The task is to find the biaxial strain in its plane at which NbSeS (single layer) has a mean nearest-neighbour distance of 2.5011 Å. A deviation of 0.0008 Å is allowed. Each run uses PBEsol in VASP 6.6.1. The runs are limited to -1, -0.5, 0, +0.5 and +1 %.

A first run at 0 % gives 2.4996 Å.

So far the result is too low. Since stretching a crystal usually moves its atoms apart, we move to +0.5 %. The result is 2.5034 Å. The target, 2.5011 Å, falls between the results for 0 % and +0.5 %. No setting lies between these two. Neither result is close enough. The best available is 0 %, which gives 2.4996 Å. Linear interpolation puts the target at about +0.20 %.